## Identifying, among crystals that contain scandium, a crystal with a given band gap

Which of 12 crystals that contain scandium comes to a band gap of 1.1 eV, within 0.2 eV, was determined through successive PBEsol calculations in FLEUR MaX-R8.1, one candidate per run. The atomic positions and cell shapes had been optimized beforehand with r2SCAN.

The following table lists the candidates with their previously known mean atomic masses.

```
candidate      structure  mean atomic mass (u)
YSc2InN4            Cmmm                    44
Sc4Cu3Au           Im-3m                    71
ScNbO4             P-4m2                    34
NaSc2AgTe2Se2     P4/mmm                    79
ScAg2SbS4           P2/m                    64
ScSb           rock salt                    83
ScCuSe2            I-42d                    67
Sc2AlInO6             R3                    33
YSc4N5            I4/mmm                    34
ScAl2N3             Immm                    23
Lu2ScAlO6           C2/m                    52
ScAl2InN4           P2/m                    34
```

Earlier results for crystals that contain scandium show that those with a higher mean atomic mass mostly have a smaller band gap, and this trend guided the choice.

For ScSb, the first crystal calculated, the band gap is 0.0 eV.

The value being too low, the search turns to ScCuSe2, which has a lower mean atomic mass (67 u). Its calculated value is 1.1 eV.

This crystal is therefore the one that was sought, and the search ended there.